Goal: find the pressure at which the reflectance at 589 nm of TaS2 (R-3m) reaches 33.81 %, within 0.30 %. Calculations with LDA in Elk. Structures were relaxed beforehand with r2SCAN+D3(BJ). Only 0, 2, 4 and 6 GPa are open for calculation.

Run 1: 0 GPa, result 31.25 %. Starting at an end of the range gave a value that was too low. That leaves settings on one side only. The next run uses 2 GPa and gives 33.66 %. The target is met within tolerance after two runs. No further runs.